Which of 13 crystals of space group Cmmm has a formation energy of -0.652 eV/atom, within 0.070 eV/atom? We calculate the formation energy with PBE in Quantum ESPRESSO, one candidate at a time.

The following table shows the mean nearest-neighbour distance for all candidates, known from earlier calculations.

| candidate | mean nearest-neighbour distance (Å) |
|---|---|
| ZrSiSe4 | 2.528 |
| NbMoSi4 | 2.662 |
| TiRuO4 | 1.973 |
| Ti4ZnCd | 2.822 |
| TiNbSi2 | 2.583 |
| Ru3WO8 | 1.947 |
| ZrNb5N6 | 2.198 |
| Sc2AlInN4 | 2.183 |
| LaGa2Pd | 2.734 |
| AgMo | 2.661 |
| LaTaO4 | 2.061 |
| KScBr4 | 2.747 |
| HfSi | 2.722 |

We pick candidates with one trend in mind. In earlier results for crystals of space group Cmmm, a larger mean nearest-neighbour distance mostly came with a higher formation energy.

For ZrNb5N6, our first candidate, the calculation gives -1.119 eV/atom. We need a higher result, which points to a larger mean nearest-neighbour distance. ZrSiSe4, with 2.528 Å, gives -0.631 eV/atom. That meets the target of -0.652 eV/atom within the tolerance, so this is the crystal we wanted.